We search among 8 films with (010) faces that contain arsenic for a crystal with an electron affinity of 4.196 eV, within 0.030 eV. We calculate the electron affinity for one candidate at a time with PBEsol in VASP.

The following table collects the band gap of each candidate as obtained in earlier calculations.

```
candidate,crystal structure,film,band gap (eV)
AlGaIn3As5(010),Cm,8.4 Å,0.99
Al6As5P(010),Cm,6.0 Å,0.29
Ga3As2P(010),Imm2,17.8 Å,0.82
GaIn2As2P(010),Cm,6.2 Å,0.38
Al2In2AsN3(010),Cm,8.8 Å,0.58
Ga2InAsP2(010),Imm2,4.0 Å,1.18
Al6SbAsP4(010),Cm,11.9 Å,0.55
GaIn4AsP4(010),Cm,8.2 Å,1.18
```

The choice of candidates follows a trend seen in earlier results for films with (010) faces that contain arsenic. In these, a larger band gap usually comes with a smaller electron affinity. We start with Ga2InAsP2(010) and obtain an electron affinity of 3.775 eV. This is too low, so we turn to a crystal with a smaller band gap: Ga3As2P(010), with a band gap of 0.82 eV, gives 4.159 eV. The value falls short of the target. We therefore choose Al2In2AsN3(010), whose band gap is smaller at 0.58 eV, and obtain 4.448 eV. The search does not yield a crystal. By the guiding rule and the computed results, a suitable crystal has a band gap above 0.58 eV and below 0.82 eV. None of the candidates left untried meets this condition. The nearest value among the results belongs to Ga3As2P(010) and amounts to 4.159 eV.